Finding the biaxial strain in the (0001) plane for a target density in VOF (R-3)

The workflow varies the biaxial strain in the (0001) plane for VOF (R-3). It stops when the calculated density is within 0.010 g/cm³ of 4.750 g/cm³. All runs use LDA in GPAW. Only the settings -1.6, -0.8, 0, +0.8 and +1.6 % are available for runs.

The starting setting is 0 %. The calculated value there is 4.694 g/cm³. The value so far is too low. Since stretching a crystal usually lowers its density, the next setting is taken from the side this points to. That setting is -0.8 %. It gives 4.756 g/cm³.

This meets the tolerance. The workflow ends the search. Interpolation gives about -0.723 % as the setting for exactly 4.750 g/cm³.